Which of 13 crystals that contain lithium reaches a band gap of 2.339 eV, to within 0.200 eV? Candidates are calculated in turn with PBEsol in Quantum ESPRESSO. Each candidate comes with a known mean atomic mass, listed here.

| candidate | mean atomic mass (u) |
|---|---|
| Li4ZrTiO6 (C2) | 21.90 |
| LiSnS3 (P4mm) | 44.37 |
| CsLiO (Cmcm) | 51.95 |
| Li2TiWO6 (P4/mmm) | 34.16 |
| LiHf2GaO6 (Pmm2) | 52.96 |
| RbLi2CuO2 (I4mm) | 32.48 |
| Li2AlGaO4 (Pmn2_1) | 21.82 |
| LiGaF4 (P-43m) | 25.44 |
| Ba3LiRuO6 (R-3c) | 56.00 |
| Cs4LiV2AgO8 (Cm) | 54.77 |
| Li4ClF3 (Pm-3m) | 15.03 |
| NaLiGa2Te4 (P-42_1m) | 84.97 |
| LiNbO3 (Cmcm) | 29.57 |

For crystals that contain lithium, earlier results link a higher mean atomic mass with a smaller band gap in most cases, which indicates where to look next. Calculation starts with LiHf2GaO6, whose band gap comes out at 1.703 eV. The value is too low, which points to a lower mean atomic mass. The next candidate, LiSnS3 at 44.37 u, gives 0.000 eV. Against the rule of thumb, the value for LiSnS3 is further from the target than before. The mean atomic mass is therefore not all that counts, and further candidates follow. Since the result falls short of the target, the next choice is LiGaF4, whose mean atomic mass of 25.44 u is lower. It yields 5.559 eV. From a linear estimate, the target should correspond to a mean atomic mass of about 36.41 u. Next is Li2TiWO6, whose mean atomic mass of 34.16 u is nearest to that, giving 0.254 eV. The last two results, taken along a straight line, suggest a mean atomic mass of roughly 30.73 u. Among the candidates left, LiNbO3 with 29.57 u is the closest match and gives 3.389 eV. A straight line through the last two results puts the target at a mean atomic mass of about 31.11 u. Of the remaining candidates, RbLi2CuO2 comes nearest with 32.48 u and gives 2.429 eV. After six runs, RbLi2CuO2 gives 2.429 eV and meets the target.